## Effect of share of Tl replaced by Sn on the formation energy of Hf4Tl3 (P6/mmm)

The aim is the share of Tl replaced by Sn giving Hf4Tl3 (P6/mmm) a formation energy of 0.1993 eV/atom, within 0.0100 eV/atom, found by PET-OMat-S calculations in UPET 0.3.1. The computed data cover only the settings 0, 33.3, 66.7 and 100 %.

The search starts at 100 %, with −0.0721 eV/atom.

The next run uses 33.3 % and gives 0.0977 eV/atom. It lies on the only remaining side, because the first run, at an extreme setting, was too low.

The last step went the right way but not far enough, so 0 % is next, giving 0.1974 eV/atom.

The target of 0.1993 eV/atom is thus met within the tolerance.